**Tuning the volume per atom of Zr5Ge3 (P6_3/mcm) through the strain along [0001] under uniaxial stress**

Aim: find the strain along [0001] under uniaxial stress at which Zr5Ge3 (P6_3/mcm) has a volume per atom of 20.460 Å³, within 0.020 Å³, using PBE in CP2K 2026.2. The only available settings are 0, +1, +2 and +3 %.

At 0 %, the first run gives 20.172 Å³. The value so far is too low. Since stretching a crystal usually gives it more volume, the next run uses +1 %, which gives 20.313 Å³. The linear estimate from the last two runs is about +2.0 %, so the next run is at +2 %, the nearest setting: 20.453 Å³. The result is within tolerance, which ends the search after three runs.